To find which of 11 crystals that contain aluminium reaches a Debye temperature of 292.2 K within 10.0 K, the candidates are calculated in turn with r2SCAN+D3(BJ) in VASP.

Previous calculations have determined the mean nearest-neighbour distance of each candidate. These values are collected in the table below.

```
candidate       structure  mean nearest-neighbour distance (Å)
Al2SbAs             P-4m2                                2.525
Al2Au        antifluorite                                2.588
AlP           zinc blende                                2.360
Al4Sb3As            P-43m                                2.558
Al3GaSb2P2          P-4m2                                2.480
AlGaIn2Sb4           Pmm2                                2.704
AlGaIn2N4           P-42m                                1.974
Al4Ga2Sb3P3            Pm                                2.450
AlGaIn2Sb4           P3m1                                2.713
AlGaIn2As4           Pmm2                                2.503
AlSb             wurtzite                                2.662
```

Earlier results for crystals that contain aluminium show that those with a larger mean nearest-neighbour distance mostly have a lower Debye temperature. The next candidate is chosen with this in mind. Starting with Al2SbAs, the calculated Debye temperature is 344.3 K. Because the value is too high, the search turns to Al2Au, which has a larger mean nearest-neighbour distance (2.588 Å). The calculation gives 311.4 K. From the last two points, a straight line predicts a mean nearest-neighbour distance of roughly 2.625 Å. The nearest remaining crystal is AlSb, with 2.662 Å. It yields 294.9 K. The search is complete after three runs, because this crystal matches the target within the tolerance.